**A wanted electronic permittivity sought among crystals of space group R-3 that contain oxygen**

To identify which of 9 crystals of space group R-3 that contain oxygen reaches an electronic permittivity of 3.345, within 0.100, the candidates are calculated in turn with PBEsol in VASP. Earlier calculations give the following values of the band gap for the candidates.

| candidate | band gap (eV) |
|---|---|
| LaMg2TaO6 | 4.29 |
| Ba2TaBiO6 | 2.45 |
| ZrCdO3 | 3.12 |
| YAlO3 | 4.73 |
| TiZnO3 | 3.03 |
| LiAsO3 | 3.65 |
| ScGaBi2O6 | 2.64 |
| La2TiPbO6 | 2.03 |
| Li8GeO6 | 4.24 |

It is known from earlier results for crystals of space group R-3 that contain oxygen that the electronic permittivity is mostly lower when the band gap is larger. The search is directed accordingly. The search starts with La2TiPbO6, giving 6.366. Since the target has been exceeded, Li8GeO6 is chosen for its larger band gap of 4.24 eV, and it gives 3.296. The target is met by this crystal, so no further candidates are examined.